## Which thickness of a film with (10-10) faces brings CdTe (wurtzite) to the wanted ionisation energy

The question was at which thickness of a film with (10-10) faces the ionisation energy of CdTe (wurtzite) reaches 5.14 eV, within 0.01 eV. I answered it with PBEsol calculations in PySCF 2.15.1. Before these calculations, I relaxed the structures with LDA. Only 3.9, 7.9, 11.8 and 15.7 Å are available as settings for these runs.

The run at 7.9 Å came first, with 5.18 eV.

Too high, but with only one run I couldn't tell which way to move. A second run at 3.9 Å gave 5.30 eV.

Since the last step went the wrong way, I switched to 11.8 Å on the other side and got 5.16 eV.

Still short of the target after a step the right way, I tried 15.7 Å, which gave 5.14 eV.

This lands close enough to the target of 5.14 eV, and the search ended after four runs.